The minimum direct gap of Si (P6_3/mmc) should come to 1.358 eV, within 0.050 eV. I searched for the thickness of a hydrogen-capped film with (10-11) faces that does this, using r2SCAN in the unnamed code. We can only run it at 4.4, 7.3, 10.3 and 13.2 Å.

The first run, at 13.2 Å, gave 1.220 eV. The value from the first run was too low, and that run already used an extreme setting. So the search can only go one way. 10.3 Å comes next and gives 1.385 eV. This lies within the tolerance of the target. The search took two runs.